Finding the share of N replaced by C at which ZrN (rock salt) reaches a given density

I looked for the share of N replaced by C at which the density of ZrN (rock salt) comes to 7.23 g/cm³, within 0.03 g/cm³, using PBEsol in Quantum ESPRESSO. The available settings for runs are 0, 25, 50, 75 and 100 %, and no others.

Starting at 75 % gives 6.90 g/cm³. That is too low, and one run does not show which way to go, so the second run is at 50 %. It gives 7.07 g/cm³.

The last two runs give a linear estimate of about 26 %. The next run is at 25 %, the nearest setting, and gives 7.24 g/cm³. This lies within the tolerance of the target, which ends the search.